Among 10 crystals of space group P-3m1 that contain bismuth, one with an elastic constant C44 of 12.8 GPa, within 3.0 GPa, is wanted. The calculations are done with SevenNet-0 in SevenNet 0.13.0, candidate by candidate. The table below collects the formation energy of the candidates, taken from earlier calculations.

```
candidate    formation energy (eV/atom)
LaSc2BiO6                       -2.9327
LaLu2BiO6                       -3.0016
Bi2O3                           -1.2030
Mg3Bi2                          -0.1814
Rb2Al2Bi2O7                     -2.0627
VMnBi2                           0.2808
YBiO3                           -2.3456
LaAl2BiO6                       -2.5409
Au3Bi2                          -0.0369
LaGa2BiO6                       -2.0569
```

In earlier results for crystals of space group P-3m1 that contain bismuth, the formation energy and the elastic constant C44 mostly move in opposite directions, so a higher formation energy points to a lower elastic constant C44. This guides the choice.

First, we calculate YBiO3. The result is 44.8 GPa. Since the result is above the target, we look for a higher formation energy. Mg3Bi2, at -0.1814 eV/atom, gives 13.8 GPa. That is close enough to 12.8 GPa, and the search among the crystals is complete.